The search covers 13 films with (110) faces that contain oxygen. The goal is a work function of 3.281 eV, within 0.100 eV. Each candidate is calculated in turn with PBEsol in the unnamed plane-wave code. The table below gives the mean nearest-neighbour distance of each candidate, taken from earlier calculations.

| candidate | crystal structure | film | mean nearest-neighbour distance (Å) |
|---|---|---|---|
| NiCuO4(110) | Imma | 7.9 Å | 1.823 |
| Eu3Gd2O5(110) | – | 9 Å, Gd at the surface | 2.368 |
| Ge3Se5O(110) | – | 7 Å, O at the surface | 2.239 |
| Ti8Cr4C3O3(110) | – | 7 Å, Cr at the surface | 2.026 |
| ZnCuO2(110) | Pmma | 6.0 Å | 1.885 |
| Ti8V4C3O3(110) | – | 7 Å, V at the surface | 2.037 |
| MoO2(110) | fluorite | 8.7 Å | 2.056 |
| WO2(110) | P4_2/mnm | 3.5 Å | 1.959 |
| NbVO4(110) | I4_1md | 9.4 Å | 1.894 |
| EuO(110) | – | 9 Å, Eu at the surface | 2.379 |
| IrO2(110) | I4_1/amd | 4.1 Å | 1.909 |
| V4SeO7(110) | – | 13 Å, Se at the surface | 1.915 |
| VO2(110) | rutile | 12.8 Å | 1.829 |

The candidates are films with (110) faces that contain oxygen. In earlier results for such crystals, a larger mean nearest-neighbour distance mostly went with a smaller work function. This rule guides the search.

The search starts with IrO2(110), whose work function is 5.251 eV.

The value is too high. So the next pick is Ge3Se5O(110), whose mean nearest-neighbour distance is larger, at 2.239 Å. It gives 4.858 eV.

The result is above the target, so a crystal with a larger mean nearest-neighbour distance comes next. This is EuO(110), with 2.379 Å. Its result is 2.365 eV.

A straight line through the last two results reaches the target at a mean nearest-neighbour distance near 2.328 Å. The closest candidate still left is Eu3Gd2O5(110) (2.368 Å), which gives 3.133 eV.

After four runs, the search stops here. The wanted crystal should have a mean nearest-neighbour distance from 2.239 Å to 2.368 Å. This follows from the results so far and the search rule. No remaining candidate lies in that window. The closest result was for Eu3Gd2O5(110), with 3.133 eV.